We search for the biaxial strain in the (001) plane that brings the band gap of MgGa2O4 (spinel) to 2.890 eV ± 0.010 eV. All runs use WC in SIESTA. Relaxation of the structures was done earlier with PBE, not with the method used here. The choice of setting is limited to -2, -1, 0, +1 and +2 %.

First run: 0 %, giving 2.976 eV. Too high. A second run at +2 % is needed to see the trend. It gives 2.812 eV.

From a straight line through the last two points, the target lies at about +1.0 %. The run at +1 % gives 2.894 eV. This value is within the tolerance of the target. The search took three runs in total.